### Finding the share of Ge replaced by Sn that gives SiGe3O8 (C2/m) the right lattice parameter a

The question is which share of Ge replaced by Sn gives SiGe3O8 (C2/m) a lattice parameter a of 8.95 Å, within a tolerance of 0.02 Å. Each step is a calculation with SevenNet-l3i5+D3(BJ), carried out in SevenNet 0.13.0. Runs are available at 0, 33.3, 66.7 and 100 % and at no other settings.

To begin with, a run at 0 % gives 8.74 Å.

The search began at the edge of the range, where the result turned out too low. That narrowed the options to settings on one side only, and the following run, with 66.7 %, gives 8.94 Å. This is within the tolerance of the target value, so no further runs are needed.